**Finding a wanted volume per atom among crystals that contain chromium**

The task is to find, among 9 crystals that contain chromium, one with a volume per atom of 24.72 Å³, to within 0.50 Å³. Each candidate needs its own PET-OMat-S calculation in UPET. For each candidate you already know the mean atomic mass, as listed here.

```json
[
  {"candidate": "CrFeCoSi (F-43m)", "mean atomic mass (u)": 48.71},
  {"candidate": "CrFe4 (C2/m)", "mean atomic mass (u)": 55.08},
  {"candidate": "MgCrN2 (P6_3/mmc)", "mean atomic mass (u)": 26.08},
  {"candidate": "CaCr4CoO8 (F-43m)", "mean atomic mass (u)": 31.07},
  {"candidate": "CrW3N4 (P3m1)", "mean atomic mass (u)": 82.44},
  {"candidate": "Cr4W3MoN8 (P-3m1)", "mean atomic mass (u)": 60.47},
  {"candidate": "Cr3Te4 (C2/m)", "mean atomic mass (u)": 95.20},
  {"candidate": "MnCr2Fe (P4/mmm)", "mean atomic mass (u)": 53.69},
  {"candidate": "CrAgSe2 (R3m)", "mean atomic mass (u)": 79.45}
]
```

For crystals that contain chromium, previous calculations show that mean atomic mass and volume per atom mostly rise together. A higher mean atomic mass thus points to a larger volume per atom, and we choose accordingly.

1. For CrFeCoSi, the first candidate, you obtain 11.26 Å³.
2. To raise the value, you take Cr3Te4, with a higher mean atomic mass (95.20 u), and obtain 24.89 Å³.

The value is close enough to 24.72 Å³, so this crystal is the answer.